**Selecting from crystals with the zinc-blende structure by effective hole mass**

This search covers 10 crystals with the zinc-blende structure. It seeks an effective hole mass of 0.35 mₑ (tolerance 0.01 mₑ) and calculates it with PBE in Elk for one candidate at a time. All crystal structures had first been relaxed with PBEsol.

Candidates and their minimum direct gap, known from earlier calculations:

```
candidate  minimum direct gap (eV)
BN                            8.86
MgTe                          2.47
GaP                           1.90
BeSe                          4.41
BeS                           5.62
BeTe                          3.62
ZnTe                          1.33
AlAs                          1.95
AlP                           3.26
BP                            3.42
```

The choice is guided by earlier results for crystals with the zinc-blende structure: where the minimum direct gap is larger, the effective hole mass is mostly larger as well.

AlAs is run first and yields 0.24 mₑ.

That is too low, so a crystal with a larger minimum direct gap is next: BeSe, at 4.41 eV. It gives 0.36 mₑ.

With this result the search is complete: this crystal meets 0.35 mₑ.